# Choosing one of the crystals of three elements by its Debye temperature

I tried to identify which of 13 crystals of three elements has a Debye temperature matching 132 K within 20 K. For this I ran GFN1-xTB calculations in tblite 0.8.0, one candidate at a time.

The table below lists the volume per atom of each candidate, taken from earlier calculations.

```
candidate,structure,volume per atom (Å³)
Al3As2P,Cmc2_1,21.49
TiSi3C4,Amm2,11.32
Si4Ge5Sn,I-4m2,23.98
Si6GeSn5,Cm,26.27
B8P7N,P3m1,11.12
Si9GeSn6,R3m,26.05
Cu2HgI4,I-42m,33.48
SiGe4Sn,P3m1,25.12
Si2GeC,P-4m2,16.31
Ga4SbAs3,Pmm2,25.28
Si4SnC5,I-4,11.59
Ga3BiN4,Pm,14.39
Al6As5P,P3m1,21.59
```

Among crystals of three elements, a larger volume per atom mostly goes with a lower Debye temperature, according to earlier results. This helped me decide which candidate to try.

The first candidate I calculated was Al3As2P, and its Debye temperature came out as 367 K.

This was too high, so I chose a crystal with a larger volume per atom next: Si6GeSn5, whose volume per atom is 26.27 Å³. It gave 271 K.

From a linear estimate based on the last two results, the target should lie near a volume per atom of 33.19 Å³. The closest remaining candidate was Cu2HgI4, at 33.48 Å³, which gave 143 K.

That meets the target of 132 K within the tolerance, so this is the crystal I wanted, found after three runs.